Share of Se replaced by Te as a means of setting the density of Ta2Se3S (P3m1)

The aim is to find, by calculation with PBE+D3(BJ) in VASP, the share of Se replaced by Te for which the density of Ta2Se3S (P3m1) equals 9.02 g/cm³ within 0.02 g/cm³. Calculations are available at 0, 33.3, 66.7 and 100 % and at no other settings.

A first calculation is made at 0 % and returns 8.58 g/cm³. Since the first run sat at a limit of the range and undershot, the remaining candidates all lie on one side. Of these, 66.7 % comes next, with a result of 8.96 g/cm³. Still short of the target after a step in the correct direction, the search continues at 100 %, which gives 9.06 g/cm³. Between 66.7 % and 100 %, two adjacent settings, the target of 9.02 g/cm³ is passed, but both results miss it by more than the tolerance. Of these, 100 % comes nearest, at 9.06 g/cm³. Linear interpolation places the target at about 87 %.